# Searching among crystals of space group R-3m for a given minimum direct gap

Here we search 9 crystals of space group R-3m for a minimum direct gap of 1.01 eV, allowing 0.10 eV either way. Every calculation is an LDA run in VASP 6.6.1, made for one candidate before moving on. Before these calculations were made, each structure was relaxed using PBEsol. The mean atomic mass of each candidate is already known and is given in the table below.

\begin{tabular}{lr}
\hline
candidate & mean atomic mass (u) \\
\hline
NaLaO2 & 48.47 \\
SiGe3 & 61.49 \\
Y3AlN4 & 43.72 \\
SrCdF4 & 46.00 \\
NaScO2 & 24.99 \\
Sc4GaN5 & 31.96 \\
LiScS2 & 29.00 \\
InAgO2 & 63.67 \\
InOF & 49.94 \\
\hline
\end{tabular}

For crystals of space group R-3m, earlier results indicate that the minimum direct gap is mostly smaller where the mean atomic mass is higher. We let this steer the search.

The search opens with LiScS2, which gives 2.27 eV. Too high, so a higher mean atomic mass is wanted. We take Y3AlN4 (43.72 u), which yields 1.04 eV. That matches the target of 1.01 eV, so this crystal is the one sought.